Which biaxial strain in the (001) plane brings the strain normal to the plane of TiNbSi2 (Cmmm) to -1.174 % within 0.200 %? PBE runs in CP2K decide it. Choice of setting is restricted to -2.4, -1.2, +1.2 and +2.4 %.

Start at -1.2 %, giving 1.154 %. So far the value is too high. It is known that a crystal that is stretched in a plane usually gets thinner across it, so the next run uses +1.2 % and gives -1.080 %. That meets the target of -1.174 % within tolerance after two runs. Search complete.